For FeNiPt2 (P4/mmm), the biaxial strain in the (001) plane is varied until the calculated volume per atom equals 13.261 Å³ within 0.020 Å³. All runs use PBEsol in the unnamed code. Calculations are available only at the following settings: -1.5, -0.75, 0, +0.75 and +1.5 %.

The first run, at 0 %, gives 13.194 Å³. At this stage the result is too low. It is known that stretching a crystal usually gives it more volume. The search therefore moves to +0.75 %, where the value is 13.273 Å³. This is within the tolerance of the target, and the search ends.